Question: which pressure brings the lattice parameter c of NiPd2RuGe2 (P-6m2) to 5.342 Å, within 0.004 Å? Method: PBEsol in GPAW 26.7.0. No setting other than 0, 2.5, 5 and 7.5 GPa is open for a run.

The first run, at 0 GPa, gives 5.431 Å. The last result was too high. The choice of the next setting follows from the fact that pressure usually shortens the lattice parameters. That setting is 5 GPa. It yields 5.370 Å. A straight line through the last two runs reaches the target at about 7.3 GPa. The nearest available setting is 7.5 GPa. It gives 5.343 Å. This is within the tolerance of the target. The search ends.